### Identifying a crystal with a chosen maximum instantaneous d-shell moment among crystals of two elements

Using PBEsol+DMFT in w2dynamics, we calculate the maximum instantaneous d-shell moment of 12 crystals of two elements in sequence until one reaches 2.622 μB within 0.100 μB. These calculations start from structures relaxed with PBEsol. DMFT describes the paramagnet at 600 K. The table lists the maximum lasting d-shell moment for every candidate, taken from previous calculations.

<table>
<tr><th>candidate</th><th>structure</th><th>max. lasting moment of a d shell (μB)</th></tr>
<tr><td>CoAg</td><td>R-3m</td><td>1.47</td></tr>
<tr><td>V3Mo</td><td>P4/mmm</td><td>0.40</td></tr>
<tr><td>Al3Co4</td><td>I4/mmm</td><td>0.67</td></tr>
<tr><td>MnRu</td><td>CsCl type</td><td>3.00</td></tr>
<tr><td>PtRu</td><td>P4/mmm</td><td>0.23</td></tr>
<tr><td>GaNi</td><td>CsCl type</td><td>0.04</td></tr>
<tr><td>Mn3Al</td><td>Cu3Au type</td><td>1.87</td></tr>
<tr><td>Mn3Pt</td><td>P-4m2</td><td>2.94</td></tr>
<tr><td>MnAu4</td><td>C2/m</td><td>3.88</td></tr>
<tr><td>CoW</td><td>CsCl type</td><td>0.70</td></tr>
<tr><td>CrPt5</td><td>Cmmm</td><td>3.15</td></tr>
<tr><td>NiS</td><td>rock salt</td><td>0.18</td></tr>
</table>

Among crystals of two elements, previous calculations indicate that those with a larger maximum lasting d-shell moment tend to have a larger maximum instantaneous d-shell moment. The search uses this trend.

The search begins with CoAg. Its calculated maximum instantaneous d-shell moment is 1.812 μB.

The value is too low. Next comes Mn3Pt, with a larger maximum lasting d-shell moment of 2.94 μB, giving 3.278 μB.

The last two results, joined by a straight line, point to a maximum lasting d-shell moment of roughly 2.28 μB. Mn3Al, with 1.87 μB, is nearest among those left and returns 2.596 μB.

With the target of 2.622 μB met, this crystal is the one sought, found after three runs.